Finding the right pressure for a chosen mean nearest-neighbour distance in FeCo (CsCl type)

Calculations with PBE, run in CP2K, are used here to find the pressure that brings the mean nearest-neighbour distance of FeCo (CsCl type) to 2.4490 Å within 0.0009 Å. Not every setting is open to calculation. Runs can be carried out at 0, 1.5, 3 and 4.5 GPa only.

To begin with, a calculation at 1.5 GPa yields 2.4609 Å. It is well established that pressure usually brings the atoms closer together. Given that the current value is too high, 4.5 GPa is the natural next choice, and it yields 2.4493 Å. That meets the target within the tolerance, so no further runs are needed.